Exercise: which of 10 crystals of space group I-4m2 has a mean nearest-neighbour distance of 2.4372 Å, within 0.0200 Å? The mean nearest-neighbour distance is calculated one candidate at a time with PET-MAD-S 1.6 in UPET. Known values of the mean atomic mass for the candidates are as follows.

```
candidate,mean atomic mass (u)
Cd2HgS3,86.9
WSi2SnO8,40.6
SiGe9,68.2
Cd2PbS3,88.0
In2SnTe2S2,95.4
TaSi,104.5
Al2Ga3As5,63.8
ZnHg2Te3,141.6
AlGa2As2N,55.0
Al5GaIn2As8,64.6
```

Among crystals of space group I-4m2, a higher mean atomic mass mostly goes with a larger mean nearest-neighbour distance, according to earlier results. The search uses this rule.

1. Start with Cd2PbS3. The result is 2.6018 Å.
2. This result is too high. A crystal with a lower mean atomic mass is tried next. That is SiGe9, with a mean atomic mass of 68.2 u. It gives 2.4445 Å.

The search therefore ends with this crystal.